Which of 15 films with (010) faces that contain arsenic has a surface energy of 1.633 J/m², within 0.030 J/m²? To answer this, we calculate the surface energy with r2SCAN in VASP, one candidate at a time. For each candidate, the mean nearest-neighbour distance is known from earlier calculations:

| candidate | crystal structure | film | mean nearest-neighbour distance (Å) |
|---|---|---|---|
| AlGa2As2P(010) | Imm2 | 7.9 Å | 2.3864 |
| Al3AsPN(010) | Imm2 | 5.5 Å | 2.1146 |
| MoAsP(010) | Cmc2_1 | 22.9 Å | 2.3615 |
| Ga3InAs2P2(010) | Cm | 10.0 Å | 2.3889 |
| AlGa2As3(010) | Imm2 | 6.0 Å | 2.4375 |
| AlIn2As2P(010) | Imm2 | 18.7 Å | 2.4877 |
| Al2GaAsP2(010) | Imm2 | 5.9 Å | 2.3610 |
| LaAsTe(010) | Pnma | 8.3 Å | 2.7989 |
| Ga6As5P(010) | Cm | 11.9 Å | 2.4040 |
| B3SbAs2(010) | Imm2 | 20.9 Å | 2.0975 |
| Ga3As2P(010) | Imm2 | 5.9 Å | 2.3918 |
| Al2GaAs2P(010) | Imm2 | 11.9 Å | 2.3877 |
| IrAs2(010) | P2_1/c | 12.2 Å | 2.4092 |
| Al4As3P(010) | Cm | 7.9 Å | 2.3797 |
| Al2GaSb2As(010) | Imm2 | 12.7 Å | 2.5309 |

Earlier results for films with (010) faces that contain arsenic show that those with a larger mean nearest-neighbour distance mostly have a lower surface energy, and this guides the choice of candidates.

Our first choice is AlGa2As2P(010), and its surface energy turns out to be 0.821 J/m². As the value falls short of the target, a crystal with a smaller mean nearest-neighbour distance is chosen next. This is B3SbAs2(010), at 2.0975 Å, and the result is 1.616 J/m². That is close enough to 1.633 J/m², and the search ends with this crystal.